Which of 11 crystals that contain lead has a degree of spin polarisation near the Fermi level of 52.9 %, within 3.0 %? The degree of spin polarisation near the Fermi level is calculated for one candidate at a time with r2SCAN in VASP 6.6.1. The structures used here had first been relaxed with PBE. For every candidate, the mean atomic mass is known in advance:

```
candidate,mean atomic mass (u)
Ru6GePb (P-6m2),110.78
SrRu2PbO6 (Imm2),59.30
Ti2NbPbO6 (R32),49.18
NbRuPb2O6 (I4/m),70.44
ZrTi2PbO6 (R32),49.02
LaOs3Pb2 (P6/mmm),187.33
Fe2SnPbO6 (P4/mmm),53.36
NbRuPb2O6 (P4/mmm),70.44
FePbO2 (P4/mmm),73.76
TaFePb2O6 (Pmm2),74.72
MnCo2RuPb2 (P-3m1),114.71
```

Previous work on crystals that contain lead shows that their mean atomic masses and degrees of spin polarisation near the Fermi level mostly move in opposite directions, which guides the selection.

The first candidate is MnCo2RuPb2, with a degree of spin polarisation near the Fermi level of 12.7 %. This is too low, so a crystal with a lower mean atomic mass is next: SrRu2PbO6, with 59.30 u. It gives 93.4 %. Based on a straight line through the last two values, the target lies at a mean atomic mass of approximately 87.11 u. The closest candidate not yet calculated is TaFePb2O6, at 74.72 u, and its result is 51.0 %. Its value matches the target of 52.9 % within the tolerance, so this is the crystal the search looked for.